Using r2SCAN in VASP 6.6.1, I calculate the formation energy of 9 crystals that contain sodium one at a time until one reaches -0.8812 eV/atom within 0.0700 eV/atom.

Earlier calculations provide the mean nearest-neighbour distance for all candidates, as follows.

| candidate | mean nearest-neighbour distance (Å) |
|---|---|
| Na7Ag2P3 (C2/m) | 2.583 |
| NaSrInHg (P4/nmm) | 3.341 |
| NaCu4Sb2 (R-3m) | 2.648 |
| NaZnBO3 (C2/c) | 1.681 |
| Na2GeO3 (Cmc2_1) | 1.924 |
| NaAgCl2 (P4/nmm) | 2.774 |
| NaBCl4 (Cmcm) | 2.032 |
| NaTaO3 (Amm2) | 2.075 |
| NaAsNF (R3m) | 2.082 |

In earlier results for crystals that contain sodium, the formation energy was mostly higher when the mean nearest-neighbour distance was larger. This guides the search.

I start with NaCu4Sb2, which gives -0.1309 eV/atom.

Above the target. A crystal with a smaller mean nearest-neighbour distance comes next, NaAsNF with 2.082 Å, giving -1.0165 eV/atom.

Since this falls short, the next candidate should have a larger mean nearest-neighbour distance. I choose Na7Ag2P3, at 2.583 Å, and get -0.2656 eV/atom.

No untried candidate has a mean nearest-neighbour distance in the window from 2.082 Å to 2.583 Å, which is where the results and the search rule point. I therefore end the search after three runs. The nearest value came from NaAsNF: -1.0165 eV/atom.